We want the thickness of a film with (10-10) faces at which Li2ZrF6 (P-31m) has a mean nearest-neighbour distance of 1.945 Å, within 0.002 Å. The calculations for this are done with PBEsol in VASP 6.6.1. One practical point before we go on: calculations can be done only at 4.3, 8.6, 12.9 and 17.2 Å.

The first run, at 4.3 Å, gives 1.939 Å. Here is what we know so far: the first run used the end of the range, and its value is too low. The remaining settings all lie on one side of it. Trying 8.6 Å next, we get 1.946 Å. That is close enough to the target of 1.945 Å, so the search stops here after two runs.